Determination of the strain along [010] under uniaxial stress at which WMo2 (Fmmm) attains a prescribed transverse strain

The strain along [010] under uniaxial stress at which the transverse strain of WMo2 (Fmmm) attains 0.708 %, to within 0.070 %, is to be determined. For this purpose, calculations are carried out with MACE-MPA-0 using MACE 0.3.16. The settings open to calculation are restricted to -2, -1, +1 and +2 %.

The search is begun at -1 %, where 0.350 % is obtained.

Because the current result is too low and a crystal that is stretched in one direction usually shrinks across it, the search proceeds to -2 %. The value found there is 0.719 %.

The tolerance is thereby met, and no further runs are needed.